### Which of the sheets that contain selenium has the electron affinity we want

The question is which of 10 sheets that contain selenium has an electron affinity of 4.10 eV, within 0.09 eV. I calculated the electron affinity for one candidate at a time, with r2SCAN+rVV10 in VASP 6.6.1. Before these calculations, the structures were relaxed with PBE+D3(BJ).

Each candidate's band gap is known from earlier calculations, as follows:

```
candidate            form  band gap (eV)
MoSe2            2 layers          1.217
BiSb3Te2Se4      2 layers          0.681
MnBi2Te2Se2      2 layers          1.122
TiSn3Se8         2 layers          0.368
Ta2Se5           2 layers          0.883
Ga2InSe2S    single layer          2.326
GeAsSe       single layer          2.215
Ga2SeS           4 layers          1.845
Mo2Se3S          2 layers          1.105
ZrSnSe2S2        2 layers          0.000
```

Earlier results tell us something about sheets that contain selenium. When the band gap is larger, the electron affinity is mostly smaller. I relied on that.

The search began with ZrSnSe2S2. That gives 6.38 eV. The result is above the target. I moved to a crystal with a larger band gap, Ga2SeS with 1.845 eV. It comes out at 3.78 eV. This falls short. MoSe2 has a smaller band gap, 1.217 eV, so I tried it next. It gives 4.07 eV. So this is the crystal that meets 4.10 eV.